For MgZnCd2Te4 (I-4), we search for the biaxial strain in the (001) plane that brings the mean nearest-neighbour distance to 2.755 Å within 0.001 Å. Each run is a PBE calculation in VASP. We can run the calculation at -1, -0.5, 0, +0.5 and +1 %, and at no other setting.

A first run at -0.5 % yields 2.744 Å. The result so far is too low, and stretching a crystal usually moves its atoms apart. On that basis the search continues with 0 %, which returns 2.748 Å. A straight line through the last two runs reaches the target at about +0.87 %. The nearest available setting is +1 %, which gives 2.755 Å. Since this is within the tolerance, we stop here.

The runs discussed above are listed in the table that follows, in the order they were performed.

```
strain (%)  mean nearest-neighbour distance (Å)
-0.5                                      2.744
0                                         2.748
1                                         2.755
```